**Setting the change in volume per atom of TlPbI2Br (Pmmm) by variation of pressure**

This entry records a search for the pressure at which TlPbI2Br (Pmmm) has a change in volume per atom of -4.28 %, to within 0.50 %. All runs use PBEsol in CP2K. Only the settings 0.5, 1, 1.5 and 2 GPa were available for the calculations.

The first run, at 1.5 GPa, gave -7.18 %. The value falls short of the target, and one run alone does not indicate the direction. A second run at 0.5 GPa gave -2.75 %.

A linear estimate from the last two results places the target near 0.85 GPa. The run at 1 GPa, the closest setting available, gave -5.11 %. The target of -4.28 % is bracketed by the results for 0.5 GPa and 1 GPa, which are neighbours among the available settings. Both miss the tolerance, so no setting is accepted. The result for 1 GPa is the closest, at -5.11 %. By linear interpolation the target would be reached at about 0.82 GPa.